The aim is to find the share of Ge replaced by C that brings the Debye temperature of Ge (diamond) to 1033.5 K, to within 90.0 K. Calculations use PBE in GPAW 26.7.0. The available settings are 12.5, 50, 75 and 100 %, and runs are limited to these.

Starting at 12.5 %, the calculation yields 360.9 K. Because the first run already sat at one end of the range and came out too low, the search can only move to one side. With 50 %, the result is 718.5 K.

The linear estimate from the last two runs is about 83 %. At 75 %, the nearest setting available, the result is 1043.8 K. The target of 1033.5 K is thus met within the tolerance after three runs.

For reference, all runs appear in the following table in order of execution.

```
share replaced (%)  elastic Debye temperature (K)
12.5                                        360.9
50                                          718.5
75                                         1043.8
```